Finding a crystal with a chosen transverse speed of sound among crystals of space group R-3

Here we have 12 crystals of space group R-3, and we look for one with a transverse speed of sound of 3.215 km/s, within 0.100 km/s. The transverse speed of sound is calculated for one candidate at a time with SevenNet-0 in SevenNet.

Here is the mean nearest-neighbour distance for each candidate, as found in earlier calculations:

```
candidate  mean nearest-neighbour distance (Å)
CsAuC2N2                                1.6610
ZrNiO3                                  2.0626
Ta6Nb                                   2.8673
La2TiPbO6                               2.1307
AlInO3                                  1.9526
Sr2TaBiO6                               2.1482
MgTiO3                                  1.9156
SiSn3O8                                 1.9243
CaAl2SnO6                               1.9628
BaSbO3                                  2.2323
Li2TaNbO6                               2.0058
SiSnPb2O6                               2.0293
```

Earlier results tell us something useful about crystals of space group R-3: when the mean nearest-neighbour distance is larger, the transverse speed of sound is mostly lower. This guides which candidate we pick.

For Sr2TaBiO6, the first one we try, the transverse speed of sound is 2.510 km/s.

Since the result is too low, the next candidate should have a smaller mean nearest-neighbour distance. We take CaAl2SnO6 (1.9628 Å) and get 3.827 km/s.

Following a straight line through the two latest results, we want a mean nearest-neighbour distance near 2.0490 Å. ZrNiO3, with 2.0626 Å, is the closest one left. It gives 3.180 km/s.

That is the crystal we wanted. The search ends here.